At what biaxial strain in its plane does the electron affinity of YCl3 (single layer) reach 3.254 eV, within 0.004 eV? Calculations with PBE in VASP answer this question. Calculations can be run only at the settings -1.5, -0.75, 0, +0.75 and +1.5 %.

We begin at 0 %. The result is 3.262 eV.

The value exceeds the target. To learn the direction, we try +0.75 %, which gives 3.241 eV.

Between the neighbouring settings 0 % and +0.75 %, the result passes the target of 3.254 eV. Neither setting comes within the tolerance. The closest value belongs to 0 % and is 3.262 eV. An estimate by straight-line interpolation gives about +0.29 % for the target.